Target: a density of 6.701 g/cm³ for MoSi2 (I4/mmm), within 0.020 g/cm³. The pressure is varied in SCAN runs with GPAW. We can run at 0, 5, 10 and 15 GPa only.

At 0 GPa, the first run gives 6.314 g/cm³. The current result is too low. This points to 5 GPa, because pressure raises the density, and the run at 5 GPa gives 6.456 g/cm³. Drawing a straight line through the last two results puts the target near 13.6 GPa. The closest available setting is 15 GPa, which gives 6.712 g/cm³. This meets the target of 6.701 g/cm³ within tolerance, and no further runs are needed.